Among 10 crystals of space group Cm, one with a band gap of 1.70 eV to within 0.10 eV is sought. Candidates are calculated one after another, using HSE06@PBE in GPAW. Structural relaxation preceded the calculations and was carried out with PBE.

For each candidate, the mean atomic mass is known in advance. The values are as follows.

```
candidate       mean atomic mass (u)
LiSbSe2                         71.7
YAl2In3N6                       47.6
K2Na3Ag3Se4                     65.6
Mg3Zn3Al3GaO12                  27.8
Al5In2As6P                      60.4
Rb6AlGaO6                       50.4
AlGa3S6                         42.9
Al3GaO6                         24.7
HfSi4C5                         35.1
BeCdSeS                         58.1
```

Among crystals of space group Cm, a higher mean atomic mass has in earlier results mostly gone with a smaller band gap, and the choice is made accordingly.

For the first candidate, BeCdSeS, the band gap comes out as 2.53 eV.

This is above the target, so a crystal with a higher mean atomic mass is taken next: K2Na3Ag3Se4, with a mean atomic mass of 65.6 u. It gives 1.76 eV.

With this result the target of 1.70 eV is met within the tolerance, and the search among the crystals ends here.